## Tuning the density of Se (P3_121) through the share of Se replaced by S

Using PBE+D3(BJ) in CP2K 2026.2, we determine the share of Se replaced by S at which Se (P3_121) attains a density of 5.4 g/cm³, to within 0.2 g/cm³. We compute this quantity only at 0, 33.3, 66.7, 75 and 100 %.

The search begins at 33.3 %, which yields 4.5 g/cm³. A second run at 66.7 % gives 3.4 g/cm³. It is needed because the first value is too low and one run does not show which way to move. From a linear estimate, the target lies at about 6.0 %. The nearest setting we can use is 0 %, and it yields 5.4 g/cm³. With this value inside the tolerance around the target of 5.4 g/cm³, the search concludes.